Among 9 crystals of space group Cmce, a crystal is sought whose density equals 7.384 g/cm³ to within 0.300 g/cm³. Candidates are calculated one after the other with PBEsol in VASP. Prior to the search, the mean atomic mass of each candidate is known. These values are given below.

```
candidate,mean atomic mass (u)
Mg,24.3
Bi,209.0
Ru,101.1
In,114.8
Sr,87.6
Mn,54.9
Te,127.6
As,74.9
Al,27.0
```

Within crystals of space group Cmce, earlier results show a higher density mostly accompanying a higher mean atomic mass, which guides the selection. Starting with In, the calculation gives a density of 6.730 g/cm³. With the value too low, Te is chosen next for its higher mean atomic mass of 127.6 u. Its result is 7.219 g/cm³. The search is complete, since this crystal meets the target, 7.384 g/cm³.